At which share of Mg replaced by Sn does the formation energy of Mg3ZnO4 (Pm-3m) come to -1.16 eV/atom, within 0.08 eV/atom? We find out with PBEsol in GPAW 26.7.0. Our data set gives results at 0, 33.3, 66.7 and 100 % only.

At 0 % the calculation gives -2.42 eV/atom. With the first run placed at the extreme end of the range and its result too low, the search could only move in one direction. 66.7 % was therefore tried next, giving -1.21 eV/atom. The result is within the tolerance, so no further run is needed.